I want the strain along [001] under uniaxial stress that brings the minimum direct gap of Ca3SbN (Pm-3m) to 0.267 eV, within 0.005 eV, and I find it through PBEsol calculations in Quantum ESPRESSO 7.5. Calculations can be run at 0, +1.2, +2.4 and +3.6 %, but not at values in between or beyond these.

The run at +3.6 % comes first and gives 0.227 eV. Because the first run, at the end of the range, gave a value that was too low, I could only move in one direction. I chose +1.2 % and obtained 0.299 eV. A linear estimate from the last two runs puts the target near +2.3 %, so I run at +2.4 %, the closest setting available. It gives 0.267 eV. This result is close enough to the target of 0.267 eV, and I end the search after three runs.